For NaInO2 (R-3m), which pressure brings the lattice parameter c to 16.2365 Å, within 0.0600 Å? We calculate it with PBE, using SIESTA 5.4.2. The settings we can actually compute are 0, 5, 10 and 20 GPa, and no others.

We start at 0 GPa and get 16.6343 Å. The current value is too high, and pressure usually shortens the lattice parameters. So the next run uses 10 GPa. The result is 15.8963 Å. A linear estimate through the last two runs points to about 5.4 GPa. We run the nearest setting, 5 GPa, and obtain 16.2309 Å. The result matches 16.2365 Å within the tolerance, which ends the search after three runs.